The formation energy of crystals that contain tantalum and the search for a target value

Among 12 crystals that contain tantalum, which one has a formation energy of -3.542 eV/atom to within 0.100 eV/atom? We calculate the formation energy with r2SCAN in GPAW, taking one candidate at a time.

The mean atomic mass of each candidate is already known and is listed in the table below.

| candidate | structure | mean atomic mass (u) |
|---|---|---|
| Lu2TaNbO8 | C2 | 63 |
| ScTaO4 | P-1 | 48 |
| TaNbSe5 | P2/m | 96 |
| TaMo2N3 | R32 | 69 |
| TaW2Mo2C5 | P3m1 | 80 |
| Na2TaNbS6 | R3 | 51 |
| Ti2TaPd3Ge3 | Amm2 | 90 |
| Ta2W2CN | P2/m | 126 |
| Ti4Ta3VC8 | C2/m | 55 |
| TaWN2 | P-3m1 | 98 |
| TaInO4 | P2/c | 60 |
| ZrTa3C4 | Pm-3m | 85 |

We know from earlier results that, within crystals that contain tantalum, a higher mean atomic mass usually comes with a higher formation energy, and we let this guide the choice.

The first candidate is Na2TaNbS6. Its formation energy is -1.134 eV/atom. Since the value is too high, we choose ScTaO4, which has a lower mean atomic mass of 48 u. The calculation yields -3.465 eV/atom. This value lies within the tolerance of the target, so this crystal is the one we were looking for.